## Screening crystals of three elements by maximum zone-centre phonon frequency without LO shift

Among 9 crystals of three elements, I want one whose maximum zone-centre phonon frequency without LO shift is 230.0 cm⁻¹, within 20.0 cm⁻¹. I run LDA in CP2K, one candidate after another. I start from the mean nearest-neighbour distances calculated earlier for each candidate.

| candidate | structure | mean nearest-neighbour distance (Å) |
|---|---|---|
| In2BiAs | I-42d | 2.69 |
| ZrTi2N | Cmmm | 2.09 |
| ZnSn3O4 | Pmm2 | 2.09 |
| SnPbO3 | Amm2 | 2.06 |
| ZnGeP2 | I-42d | 2.31 |
| TiSeS | P3m1 | 2.42 |
| As2Te2S | R-3m | 2.73 |
| ScBAs2 | P3m1 | 2.19 |
| Si2Ge3Sn | Imm2 | 2.40 |

For crystals of three elements, I know from earlier results that the maximum zone-centre phonon frequency without LO shift is mostly lower when the mean nearest-neighbour distance is larger. I pick candidates accordingly. Starting with SnPbO3: 649.2 cm⁻¹. That is above the target. Next is As2Te2S, with a larger mean nearest-neighbour distance of 2.73 Å. Result: 235.7 cm⁻¹. That matches 230.0 cm⁻¹, so the search ends here.